We looked for the biaxial strain in the (001) plane that brings the volume per atom of SmPtSi3 (I4mm) to 17.871 Å³, with a tolerance of 0.010 Å³, using SevenNet-l3i5 in SevenNet. The calculations could be done at -1.5, -1, -0.5 and 0 % only.

The first run, at −1 %, gives 17.795 Å³.
So far the value is too low. We know that stretching a crystal usually gives it more volume, so the next step was 0 %, which gave 17.943 Å³.
A straight line through the last two runs reaches the target at about −0.49 %. The nearest setting we can use is −0.5 %, and it gives 17.869 Å³.
This meets the target of 17.871 Å³ within the tolerance, which ends the search.

Below is a table of all the runs mentioned above, kept in the order in which they were run.

```
strain (%)  volume per atom (Å³)
−1                        17.795
0                         17.943
−0.5                      17.869
```